Minimum direct gap of NaH (rock salt) as a function of pressure

Question: at which pressure does the minimum direct gap of NaH (rock salt) reach 7.3 eV, within 0.1 eV? The answer is obtained from PBE0@PBE calculations in GPAW 26.7.0. Structures: relaxed with PBEsol prior to the calculations reported here. Calculations are available only at 0, 3, 6 and 12 GPa.

The first run, at 0 GPa, gives 6.5 eV.
The value from the first run, taken at the outermost setting, was too low. This left one side of the range open, and 3 GPa was tried next, with the result 6.8 eV.
A straight line through the last two results puts the target near 8.0 GPa. At 6 GPa, the nearest setting available, the value is 7.0 eV.
The straight line through the previous two results meets the target at roughly 10.5 GPa, so the next run is at 12 GPa, the closest setting available. It gives 7.3 eV.
This meets the target within the tolerance. No further runs were made.

The following table lists all runs, ordered by time of execution.

```
pressure (GPa)  minimum direct gap (eV)
0                                   6.5
3                                   6.8
6                                   7.0
12                                  7.3
```